Target: a volume per atom of 14.71 Å³ for ZnI2O6 (P2_1), within 0.03 Å³. Variable: biaxial strain in the (001) plane. Method: PET-MAD-S 1.6 in UPET. The available settings are limited to -1.5, -0.75, 0, +0.75 and +1.5 %.

The search begins at 0 %, with a result of 14.58 Å³. The result so far is too low, and stretching a crystal usually gives it more volume. This points to +0.75 %, which gives 14.72 Å³. The target is 14.71 Å³, and this result is within tolerance. The search ends after two runs. Exactly 14.71 Å³ corresponds, by interpolation, to about +0.696 %.